Task: find the biaxial strain in the (001) plane at which NiCu4 (C2/m) has a volume per atom of 11.79 Å³, give or take 0.03 Å³. Each run uses PBE in VASP. We can only run the calculations at -3, -1.5, 0, +1.5 and +3 %.

To begin, we take +3 %. This yields 11.95 Å³. The result so far is too high. Physics gives a guide here: stretching a crystal usually gives it more volume. Following it, we choose +1.5 % and obtain 11.84 Å³. We have not gone far enough. The next run is at 0 %, a step further on. It returns 11.71 Å³. The search ends without a match. Results for the neighbouring settings 0 % and +1.5 % bracket 11.79 Å³, but neither is close enough. We keep +1.5 %, which gives 11.84 Å³. A straight line between them meets the target near +0.9 %.